The question is which of 9 films with (110) faces has an ionisation energy of 7.851 eV, within 0.050 eV. The ionisation energy is calculated with PBE in VASP, one candidate at a time. Structural relaxation had been carried out separately, with PBEsol.

Earlier calculations supply the band gap of the candidates, which the table below collects.

| candidate | crystal structure | film | band gap (eV) |
|---|---|---|---|
| AlN(110) | zinc blende | 6.2 Å | 2.47 |
| BAs(110) | zinc blende | 21.9 Å | 0.25 |
| Pb5Te4Se(110) | I4/mmm | 12.8 Å | 0.93 |
| InP(110) | zinc blende | 12.5 Å | 1.14 |
| CuCl(110) | zinc blende | 16.9 Å | 1.43 |
| HgTe(110) | zinc blende | 6.9 Å | 0.76 |
| ScPO4(110) | I4_1/amd | 9.3 Å | 4.28 |
| C(110) | diamond | 5.0 Å, H-capped | 2.31 |
| CsBr(110) | CsCl type | 6.0 Å | 3.97 |

Earlier results for films with (110) faces show that those with a larger band gap mostly have a higher ionisation energy. The choice of candidate follows this rule. The calculation for Pb5Te4Se(110), taken first, yields 4.507 eV. The result is too low, which points to a larger band gap. The next candidate is therefore CsBr(110), with a band gap of 3.97 eV, and it gives 5.250 eV. Since the result is too low, ScPO4(110) is taken next, with its larger band gap of 4.28 eV. It gives 7.847 eV. With this value inside the tolerance, the search is complete after three runs.